At which biaxial strain in the (010) plane does the minimum direct gap of Si5GeN8 (Pm) come to 3.92 eV, within 0.04 eV? Calculations with LDA in Quantum ESPRESSO answer this. Only the settings 0, +0.8, +1.6 and +2.4 % are available for this search.

The first run, at 0 %, gives 4.22 eV. The first result, from a setting at the end of the range, lies above the target. The remaining settings all lie on one side, and the search picks +1.6 % from them. This run returns 4.01 eV. By a linear estimate from the last two runs, the target lies at about +2.29 %. At the nearest setting, +2.4 %, the result is 3.80 eV. The search ends without a match. The results for +1.6 % and +2.4 %, two adjacent settings, enclose 3.92 eV but both miss the tolerance. Of the two, +1.6 % comes closest with 4.01 eV. Interpolating linearly between them gives an estimate of about +1.94 %.